To determine the share of P replaced by N at which BP (zinc blende) attains a mean nearest-neighbour distance of 1.67 Å, within 0.01 Å, a series of PET-OMAD-S calculations was carried out in UPET. Only the settings 0, 33.3, 66.7 and 100 % can be examined, as the runs are restricted to these values.

A first run at 100 % produces 1.56 Å. With the first run placed at one end of the range of settings and its result too low, the remaining candidates all lay on one side, and the following run, at 66.7 %, gave 1.64 Å.

The previous step fell short of the target, so the setting was taken further, to 33.3 %, where the value is 1.71 Å. The neighbouring settings 33.3 % and 66.7 % enclose the target of 1.67 Å, yet both results miss it by more than the tolerance. The best available choice is therefore 66.7 %, which gives 1.64 Å. A straight line between the two results meets the target near 52 %.